Calculations with PBEsol in Quantum ESPRESSO are used to find the share of Ir replaced by Co at which the lattice parameter a of IrSi (Pnma) equals 5.43 Å to within 0.01 Å. Runs can only be made at the following settings: 0, 25, 50 and 100 %.

The initial calculation is made at 0 % and returns 5.53 Å. With 50 %, the next run gives 5.43 Å. This follows from the first run, which used the outermost setting and returned a value that was too high, so only one side of the range was left to search. The search ends here, since the result is close enough to the target. Total: two runs.